Finding the strain along [010] under uniaxial stress at which Ba3HfTi2O9 (Pmm2) reaches a wanted minimum direct gap

This search targets a minimum direct gap of 2.582 eV (within 0.007 eV) for Ba3HfTi2O9 (Pmm2), varying the strain along [010] under uniaxial stress. All runs use PBE in VASP. Runs can be performed at -1.6, -0.8, 0, +0.8 and +1.6 %, but not at any intermediate setting.

Our first run is at +1.6 % and gives 2.484 eV. A value that is too low at an end setting leaves only one direction open. Moving that way, we try +0.8 % next and find 2.517 eV. Drawing a straight line through the latest two points puts the target near -0.78 %. At -0.8 %, the closest setting, the result is 2.583 eV. This is within the tolerance, so the search ends here after three runs.